## Adjustment of the mean nearest-neighbour distance of AlInO3 (P6_3/mmc) by variation of the strain along [0001] under uniaxial stress

Sought is the strain along [0001] under uniaxial stress at which AlInO3 (P6_3/mmc) has a mean nearest-neighbour distance of 1.944 Å (within 0.001 Å). Calculations with PBEsol in the unnamed plane-wave code are used for this. Runs can be performed at the following settings only: -1, -0.5, 0, +0.5 and +1 %.

A starting run at 0 % yields 1.940 Å.

It is known that stretching a crystal usually moves its atoms apart. With the current value too low, the search was therefore moved to +0.5 %, which gave 1.942 Å.

The last two runs are joined by a straight line, which meets the target at about +1.00 %. The nearest setting, +1 %, gives 1.944 Å.

This result is accepted, as it falls within the tolerance of the target. The search required three runs.